The question is which strain along [1-100] under uniaxial stress brings the uniaxial stress of WN (WC type) to 5.58 GPa, within 0.50 GPa. Calculations with PBEsol in VASP answer it. The available settings are -1, -0.5, +0.5 and +1 %. No others can be run.

The search starts at -1 %. The result is -5.55 GPa. So far the result is too low. Since more stretching needs more tensile stress, the next setting is +0.5 %. It gave 2.69 GPa. A straight line through the last two runs reaches the target near +1.03 %. The nearest available setting is +1 %. It gives 5.39 GPa. The value falls inside the tolerance. The search took three runs in all.